Suppose an effective electron mass of 0.299 mₑ is required, within 0.010 mₑ. Which of 14 crystals that contain cadmium provides it? We calculate candidates one at a time, using VASP with PBEsol. From earlier calculations we already have the band gap for every candidate:

| candidate | structure | band gap (eV) |
|---|---|---|
| Al2CdS4 | spinel | 2.51 |
| Mg3ZnCd2Se6 | P1 | 1.46 |
| Mg3Cd5Hg2Se8S2 | Pm | 0.36 |
| CaCdB4H16 | Cmm2 | 4.82 |
| Mg2Zn2CdO5 | Cm | 1.07 |
| MnCdAu2Cl6 | R3 | 1.16 |
| Ba2CdGe2O7 | P-42_1m | 2.87 |
| Mg2ZnCd2Te5 | R3m | 1.03 |
| CsLuCdSe3 | Cmcm | 2.04 |
| Zn2Cd2Te2SeS | Amm2 | 0.45 |
| Mg2ZnCdSO3 | Pm | 0.69 |
| Mg3Cd4Te6Se | Cm | 1.20 |
| Cd7HgTe8 | Cm | 0.46 |
| BeCd2HgTe4 | Pmm2 | 0.59 |

Here we rely on earlier results for crystals that contain cadmium, in which a larger band gap mostly goes together with a larger effective electron mass.

Starting with Cd7HgTe8, the calculation gives an effective electron mass of 0.043 mₑ. As the value falls short of the target, the next candidate should have a larger band gap. This is CsLuCdSe3, at 2.04 eV, which gives 0.213 mₑ. From a linear estimate, the target corresponds to a band gap near 2.84 eV. The closest remaining crystal is Ba2CdGe2O7, at 2.87 eV, and its result is 0.370 mₑ. Drawing a straight line through the last two points suggests a band gap of roughly 2.49 eV. We take Al2CdS4, with 2.51 eV, and obtain 0.344 mₑ. After four runs, the search stops. Given the results and the guiding rule, the wanted crystal should have a band gap between 2.04 eV and 2.51 eV, yet no candidate still untried lies in that range. Of all the crystals computed, Al2CdS4 came closest, with 0.344 mₑ.